Which thickness of a film with (11-20) faces gives Al2CS (R3m) a mean nearest-neighbour distance of 1.9973 Å, within 0.0007 Å? Runs with PET-MAD-S 1.6 in UPET are carried out until this is settled. Calculations can be carried out only at the following settings: 5.2, 6.9, 8.6 and 10.4 Å.

At 5.2 Å, the calculation yields 1.9856 Å.
An extreme setting was tried first. Its result falls short of the target, which leaves settings on one side only. Next: 8.6 Å, with 1.9977 Å.
The result falls within the tolerance, and the search stops after two runs.